The question was at which pressure the heat capacity at 300 K of SrO (rock salt) comes to 22.6 J/(K·mol of atoms), within 0.1 J/(K·mol of atoms). I answered it by calculations with PBEsol in VASP. As it stands, we can compute results at 0, 3, 6, 9 and 12 GPa and at no other settings.

The first run, at 0 GPa, gave 22.9 J/(K·mol of atoms). With the extreme setting of the first run giving too high a result, every remaining candidate lay on a single side of it. Of these, 3 GPa was tried next, and the calculation returned 22.6 J/(K·mol of atoms). As this is within the tolerance, no further runs were needed. The search took two runs in total.